Which of 10 crystals of space group P6_3/mmc reaches a Debye temperature of 245 K? A deviation of up to 10 K is accepted. The candidates are calculated one after the other, using PBEsol in SIESTA. For each candidate, the volume per atom was calculated earlier. The table below collects these values.

```
candidate  volume per atom (Å³)
Hf2SN2                   13.914
ScInO3                   12.871
CdWN2                    11.384
Au                       17.296
Sn                       35.325
Li3As                    15.991
Na3P                     23.192
GaInO3                   11.781
Al                       16.341
BaLiPdH3                 14.198
```

The choice of candidates relies on earlier results for crystals of space group P6_3/mmc. There, the Debye temperature mostly falls as the volume per atom rises. Those with a larger volume per atom mostly have a lower Debye temperature. ScInO3 is calculated first. It gives 485 K. Too high. The next pick is Na3P, whose volume per atom is larger, at 23.192 Å³. It gives 353 K. The last result is too high. A crystal with a larger volume per atom is next. This is Sn, with a volume per atom of 35.325 Å³. It gives 204 K. After three runs, the search is closed without a result. By the guiding rule and the values obtained, the wanted crystal should have a volume per atom between 23.192 Å³ and 35.325 Å³. No remaining candidate has a volume per atom in that range. The nearest value came from Sn, at 204 K.